This search aims to find the thickness of a film with (110) faces at which AlSb (zinc blende) attains a surface energy of 0.555 J/m², to within 0.001 J/m², using PBE calculations in Quantum ESPRESSO. Only the settings 4.4, 8.8, 13.2 and 17.6 Å were available for the calculations, and any answer must be drawn from them.

The first run, at 8.8 Å, gives 0.547 J/m². The result lies below the target, and with only one run the direction is unknown, so a second run follows at 4.4 Å, giving 0.458 J/m². The direction was wrong, so the next run is placed on the other side, at 13.2 Å, and gives 0.555 J/m². This meets the target of 0.555 J/m² within the tolerance, and the search stops.